Selection of crystals that contain silver by band gap

Among 8 crystals that contain silver, one is sought whose band gap equals 1.60 eV, to within 0.07 eV. Candidates are calculated one after another with PBEsol, using VASP. The crystal structures used in these calculations had previously been relaxed with r2SCAN. For all candidates, the mean atomic mass is available beforehand and appears in the table that follows.

```
candidate	mean atomic mass (u)
TaAgO3 (Fd-3m)	67
KAgGeS3 (P2_1)	53
NaAgGeS3 (P2_1)	50
LiAgGeS3 (P2_1)	47
Zn3Ag3Sn2 (Pmm2)	95
Ag5PdSn2 (Pmm2)	110
Ag2HN (R3m)	58
AgCl (P6_3/mmc)	72
```

Earlier results for crystals that contain silver show that those with a higher mean atomic mass mostly have a smaller band gap, and this tendency guides the choice of candidates. The first calculation concerns Zn3Ag3Sn2 and yields a band gap of 0.00 eV. This result is too low, so a crystal with a lower mean atomic mass is taken next: NaAgGeS3, whose mean atomic mass is 50 u. It gives 1.42 eV. The value lies below the target. The next candidate is therefore LiAgGeS3, with a lower mean atomic mass of 47 u, and its calculation yields 1.64 eV. This crystal thus satisfies the condition of the search, which ends here.